The aim is to find which of 13 crystals that contain gallium has a bulk modulus of 189.16 GPa, within 5.00 GPa. The bulk modulus is calculated for one candidate at a time with PBEsol in the unnamed code. The formation energy of each candidate, known from earlier calculations, is listed in the following table.

| candidate | formation energy (eV/atom) |
|---|---|
| Ba6AlGaO10 (I-42m) | -2.51 |
| ScGa5N6 (P3m1) | -0.74 |
| Ga6AsN5 (P31m) | -0.40 |
| Ga4In2Sb3As3 (P3m1) | -0.17 |
| Al2GaIn2P5 (R3m) | -0.37 |
| Al2Ga4As5P (C222) | -0.37 |
| Sc2Ga2As3N (I4/mmm) | -0.65 |
| Ga3InSb2As2 (P3m1) | -0.15 |
| AlGaInP3 (Cm) | -0.38 |
| ScGa2InO6 (Imm2) | -2.27 |
| Ga6Sb3As2P (Pm) | -0.19 |
| Sc3Al3Ga3In2BN12 (P3) | -0.93 |
| GaCuSeS (Cc) | -0.54 |

For crystals that contain gallium, a higher formation energy has in earlier results usually been accompanied by a lower bulk modulus. The next candidate was selected accordingly. The first candidate is ScGa5N6, with a calculated bulk modulus of 177.27 GPa. The value falls short of the target. The next candidate therefore has a lower formation energy: Sc3Al3Ga3In2BN12, at -0.93 eV/atom, which gives 174.32 GPa. For Sc3Al3Ga3In2BN12, the value departs from the target against the expected trend. This shows that other factors besides the formation energy play a part. The search continues. To raise the result, a candidate with a lower formation energy is selected: ScGa2InO6 (-2.27 eV/atom), giving 189.64 GPa. Its value lies within the tolerance, and it is thus the crystal sought.